Finding the biaxial strain in the (010) plane that gives Si5C7 (Cm) the in-plane stress we want

The question here is simple: which biaxial strain in the (010) plane gives Si5C7 (Cm) an in-plane stress of -4.608 GPa, to within 0.400 GPa? We answer it step by step with PBEsol calculations in the unnamed code. Only the following settings are available for the runs: -1, -0.5, +0.5 and +1 %.

The first run, at +0.5 %, gives 2.086 GPa. At the moment the value is too high. It helps to recall that more stretching needs more tensile stress. Following this, we choose -0.5 %, and the result is -2.244 GPa. If we draw a straight line through the last two results, it meets the target at roughly -1.05 %. We therefore run at -1 %, the closest available setting, and get -4.623 GPa. The result is close enough to the target value of -4.608 GPa, so no further runs are needed.